Screening crystals of space group P-1 for a chosen density

Which of 13 crystals of space group P-1 has a density of 0.8 g/cm³, within 0.2 g/cm³? The search answers this by calculating one candidate at a time with PBE in VASP. Each candidate appears below with its known mean atomic mass.

| candidate | mean atomic mass (u) |
|---|---|
| MoTe2 | 117.0 |
| SiTe | 77.8 |
| K | 39.1 |
| SrCaF4 | 33.9 |
| Nb | 92.9 |
| SnSe2 | 92.2 |
| WCl2F4 | 47.2 |
| MgO | 20.2 |
| Zr3O8 | 36.5 |
| CaB6 | 15.0 |
| MgI2 | 92.7 |
| SrAlO4 | 29.8 |
| Li2H | 5.0 |

Among crystals of space group P-1, a higher mean atomic mass mostly goes with a higher density. The search uses this to pick candidates.

1. A first calculation for SrCaF4 yields a density of 3.7 g/cm³.
2. Too high a value calls for a lower mean atomic mass. The next candidate is Li2H, at 5.0 u. The result is 0.7 g/cm³.

This is within the tolerance. This crystal is the one sought.